Among 14 crystals that contain mercury I want to find one with an effective electron mass of 0.19 mₑ, within 0.01 mₑ. The effective electron mass is computed with PBE in the unnamed plane-wave code for one candidate after another. For each candidate the minimum direct gap is already available from earlier calculations. I list them here.

```
candidate           minimum direct gap (eV)
Be2CdHgS4 (P3m1)                      1.125
Mg3ZnHg2Te6 (P3m1)                    0.453
HgPbS2 (P3m1)                         0.798
Hg5PbS6 (Pm)                          0.526
Mg5Hg2Te6Se (Imm2)                    1.117
Zn7HgSe2S6 (Cm)                       1.177
Mg3ZnHg2Se6 (P3m1)                    0.456
K2HgSiSe4 (I-4)                       1.503
ZnHg2Te3 (C2)                         0.893
ZnBe3Hg2Te6 (P3m1)                    0.579
Ca2CdHgS4 (P3m1)                      0.883
Sc2HgS4 (P-42m)                       1.587
Mg3ZnHg2S6 (P3m1)                     1.000
Be3CdHgSe5 (Imm2)                     1.160
```

For crystals that contain mercury, I know from earlier results that the effective electron mass mostly rises with the minimum direct gap. Where I need a larger effective electron mass, I pick a candidate whose minimum direct gap is larger.

To begin, I calculate Ca2CdHgS4 and obtain an effective electron mass of 0.15 mₑ. Too low, then. I move to Be2CdHgS4, whose minimum direct gap is larger at 1.125 eV, and get 0.19 mₑ. This is close enough to the target of 0.19 mₑ, so I stop here with this crystal after two runs.